Search over biaxial strain in the (001) plane for W4TeSe7 (Pm). Target minimum direct gap: 1.041 eV within 0.009 eV. Each run is a PBE+D3(BJ) calculation in VASP 6.6.1. The choice is limited to -1.6, -0.8, 0, +0.8 and +1.6 %. Runs at other settings are not possible.

At -0.8 %, the first calculation gives 0.951 eV. Below target. With one point the trend is unknown, so -1.6 % is tried next. Result: 0.903 eV. A straight line through the last two runs reaches the target at about +0.70 %. The nearest available setting is +0.8 %. It gives 1.044 eV. This lies within the tolerance. The search ends.